Target: a mean nearest-neighbour distance of 2.5396 Å for PtSe2 (single layer), with a tolerance of 0.0020 Å. The setting to vary is the biaxial strain in its plane, and the calculations use RPBE in Quantum ESPRESSO. Only the settings -2, -1, 0, +1 and +2 % are available, so the search is limited to these values.

The search opens with a run at 0 %, which gives 2.5482 Å. Because stretching a crystal usually moves its atoms apart and the current value is too high, the next setting to try is −1 %. This yields 2.5397 Å. This meets the target of 2.5396 Å within the tolerance. The search is complete.